A survey of crystals of space group P3m1 for a chosen elastic constant C11

Calculations with MACE 0.3.16 at the MACE-MPA-0 level are applied to 14 crystals of space group P3m1, one at a time, to find a crystal whose elastic constant C11 is 355.76 GPa within 10.00 GPa. As a starting point, the volume per atom of every candidate is available from earlier calculations, and these values are given in the following table.

```
candidate,volume per atom (Å³)
MnFeNi9Pt,11.6
Mg4HfGeO8,11.9
Fe2NiCu,11.8
Ti2SnCN2,11.0
AlGaBP3,17.7
TaCrWP3,14.0
Al3In3AsP5,24.0
Mg4Si3SnN8,12.0
Mg6TeSe3S2,26.9
ZnHg3Se2S2,27.1
MgPbSeS,31.5
CdCu2O3,13.2
ZnSiCS,14.5
Li3Ag3SbAs,19.2
```

Among crystals of space group P3m1, earlier results indicate that a larger volume per atom mostly goes together with a lower elastic constant C11, which served as a guide in selecting the next candidate. Calculated first, Ti2SnCN2 has an elastic constant C11 of 373.12 GPa. Because the last value is too high, Mg4HfGeO8 is chosen next for its larger volume per atom of 11.9 Å³, yielding 139.91 GPa. The value lies below the target, which points to a candidate whose volume per atom is smaller. For MnFeNi9Pt, with 11.6 Å³, the result is 360.30 GPa. This crystal is therefore the one that was sought, and the search ended there.